### A target effective electron mass among crystals of three elements

An effective electron mass of 0.267 mₑ, within 0.020 mₑ, is wanted from one of 10 crystals of three elements. Calculations with PBE+D4 in CP2K test the candidates one after another. From earlier calculations, the candidates have these minimum direct gaps:

```
candidate        minimum direct gap (eV)
KBiO2 (R-3m)                        1.71
NaBiO2 (C2/c)                       0.87
Al2SbAs (P-4m2)                     0.83
In2SeS (P-3m1)                      0.49
CaCdBr4 (P2/m)                      2.99
Cd5Se2S3 (R3m)                      0.64
AlCuCl4 (P2/m)                      1.60
MgZnSe2 (Cm)                        1.71
RbAgO (I4/mmm)                      1.48
GaBP2 (R3m)                         1.23
```

In crystals of three elements, a larger minimum direct gap tends to come with a larger effective electron mass. Earlier results show this, and it steers the next pick.

The first candidate is AlCuCl4. Its effective electron mass comes out as 0.473 mₑ. That is too high. So we take a crystal with a smaller minimum direct gap: In2SeS, at 0.49 eV. It gives 0.093 mₑ. With a straight line through the last two results, we expect the target near a minimum direct gap of 1.00 eV. We take NaBiO2 (0.87 eV) and get 0.361 mₑ. A linear estimate from the last two points gives a minimum direct gap of about 0.74 eV. Of those left, Al2SbAs comes nearest, with 0.83 eV. It gives 0.151 mₑ. This search found nothing. The target was 0.267 mₑ. Read with the search rule, the results so far put the minimum direct gap of the wanted crystal between 0.83 eV and 0.87 eV. No remaining candidate has a minimum direct gap in that range. The nearest result was 0.361 mₑ, for NaBiO2.